Using the unnamed code at the r2SCAN level, we search for the share of Th replaced by Sc that brings the lattice parameter a of Th (fcc) to 4.744 Å within 0.020 Å. The accessible settings are limited to 0, 25, 75 and 100 %.

The first run, at 25 %, gives 4.971 Å.

Above target after one run, the search continues at 0 %, with a result of 5.041 Å.

The last step went the wrong way, so 100 %, on the other side, is next. It gives 4.647 Å.

Linear estimation from the last two points suggests about 75 %, so 75 % is run next, yielding 4.737 Å.

The result agrees with the target of 4.744 Å within the tolerance, and the search is complete.